**The volume per atom of CrCuS2 (R-3m) as a function of strain along [0001] under uniaxial stress**

This section determines the strain along [0001] under uniaxial stress at which CrCuS2 (R-3m) attains a volume per atom of 18.573 Å³, within 0.005 Å³, using MACE-MPA-0 calculations carried out in MACE. Calculations are available at -3, -2, -1 and 0 % and at no other settings.

We begin at 0 %, where the calculation yields 18.644 Å³. So far the result is too high. It is known that stretching a crystal usually gives it more volume, and this points the search toward -1 %. The value there is 18.604 Å³. A straight line through the last two runs reaches the target at about -1.8 %. The nearest available setting is -2 %, which gives 18.573 Å³. With this result inside the tolerance, the search stops here, having taken three runs.